We look among 14 films with (100) faces for one with a work function of 2.1 eV, to within 0.1 eV. Each candidate is calculated separately with PBEsol in VASP 6.6.1.

From earlier calculations, the mean nearest-neighbour distance of each candidate is already known:

| candidate | crystal structure | film | mean nearest-neighbour distance (Å) |
|---|---|---|---|
| W2Mo3(100) | C2/m | 6.4 Å | 2.6029 |
| Co2Pd(100) | Immm | 5.2 Å | 2.3824 |
| TiAl2(100) | Cmmm | 7.8 Å | 2.7326 |
| Ba2Bi(100) | I4/mmm | 10.4 Å | 3.5061 |
| LaScGe(100) | I4/mmm | 4.3 Å | 2.8088 |
| Ga5SbAs2P2(100) | I-4m2 | 6.0 Å | 2.4180 |
| Al3NiPtRh(100) | Amm2 | 4.2 Å | 2.5256 |
| Pd2SiGe(100) | Pmn2_1 | 3.5 Å | 2.3283 |
| TaNb(100) | P2_1/m | 5.6 Å | 2.6633 |
| FeMoSi2(100) | P2_1 | 9.3 Å | 2.3458 |
| FeCoNi(100) | I4mm | 6.1 Å | 2.3710 |
| MnGaFeBi(100) | Pmn2_1 | 4.1 Å | 2.5297 |
| TlNi2Se2(100) | I4/mmm | 7.6 Å | 2.5138 |
| In3Ag2(100) | – | 8 Å, Ag at the surface | 2.7945 |

Among films with (100) faces, a larger mean nearest-neighbour distance has mostly gone with a smaller work function in earlier results, and this guides which candidate to try next. The first candidate is Ga5SbAs2P2(100), and its work function comes out at 4.7 eV. Since the value is too high, the next choice is Ba2Bi(100), whose mean nearest-neighbour distance of 3.5061 Å is larger. It yields 2.2 eV. This crystal meets the target of 2.1 eV within the tolerance, so it is the one we were looking for, found after two runs.